## Finding the pressure at which Si3Sn (P3m1) reaches the wanted volume per atom

At what pressure does the volume per atom of Si3Sn (P3m1) come to 23.3 Å³, within 0.1 Å³? The runs below, done with GFN1-xTB in tblite, answer this. Keep in mind that we can run it at 0, 1.5, 3 and 6 GPa, and at no other setting.

The first run, at 1.5 GPa, gave 23.7 Å³.

The value so far is too high. Since pressure lowers the volume per atom, the next setting belongs on the side that corrects this, so I tried 3 GPa, which gives 23.3 Å³. That meets the target within the tolerance, so there was no need to go further. In all, the search used two runs.